## A search among films with (110) faces for a prescribed surface energy

The target is a surface energy of 1.65 J/m², within 0.09 J/m², among 12 films with (110) faces. The surface energy is obtained for one candidate at a time from PBE calculations in VASP 6.6.1. The table below gives, for each candidate, the mean nearest-neighbour distance from earlier calculations.

| candidate | crystal structure | film | mean nearest-neighbour distance (Å) |
|---|---|---|---|
| CsI(110) | rock salt | 13.9 Å | 3.843 |
| Ga4Ni3(110) | C2/m | 10.9 Å | 2.415 |
| TiTaRu2(110) | Heusler | 6.6 Å | 2.648 |
| Nb3Mo4(110) | C2/m | 9.2 Å | 2.625 |
| ScCoTe(110) | half-Heusler | 10.7 Å | 2.529 |
| NaAlAsI(110) | Fmmm | 8.8 Å | 2.665 |
| TiZnNiCu(110) | P4mm | 6.5 Å | 2.491 |
| Fe(110) | bcc | 8.0 Å | 2.448 |
| AlSb(110) | zinc blende | 11.0 Å | 2.683 |
| FeRh(110) | CsCl type | 8.5 Å | 2.561 |
| Ba2S3(110) | I4_1md | 6.5 Å | 2.672 |
| Co3NiB2(110) | Fmm2 | 3.6 Å | 1.957 |

In earlier results for films with (110) faces, the mean nearest-neighbour distance and the surface energy mostly move in opposite directions: a larger mean nearest-neighbour distance goes with a lower surface energy. This is used to select candidates.

Starting with CsI(110), the calculation gives a surface energy of 0.14 J/m². The result lies below the target. Moving to a smaller mean nearest-neighbour distance, the next candidate is Ba2S3(110), at 2.672 Å, and it gives 0.43 J/m². This is too low, so a crystal with a smaller mean nearest-neighbour distance is taken next: Co3NiB2(110), whose mean nearest-neighbour distance is 1.957 Å. It gives 2.35 J/m². A straight line through the last two results puts the target at a mean nearest-neighbour distance of about 2.218 Å. Ga4Ni3(110) comes nearest among those left, at 2.415 Å. It gives 1.12 J/m². The search ends here without a match. Taken together with the guiding rule, the results so far place the mean nearest-neighbour distance of the wanted crystal between 1.957 Å and 2.415 Å, yet none of the untried candidates falls in this interval. The closest result, obtained after four runs, was that of Ga4Ni3(110), at 1.12 J/m².